VGe2Sb (P3m1) and its lattice parameter a: a scan of pressure

This entry records a search for the pressure that brings the lattice parameter a of VGe2Sb (P3m1) to 3.78 Å, with a tolerance of 0.01 Å. Each run uses r2SCAN+D3(BJ) in VASP 6.6.1. Results can only be obtained for 0, 2, 4 and 6 GPa.

A first run at 0 GPa yields 3.91 Å.

At this stage the result is too high. It is known that pressure usually shortens the lattice parameters, so the search moved to 4 GPa, which gave 3.82 Å.

A linear estimate from the last two runs puts the target at roughly 5.8 GPa. The closest setting available is 6 GPa, and it gives 3.78 Å.

This meets the target within the tolerance, so the search is complete after three runs.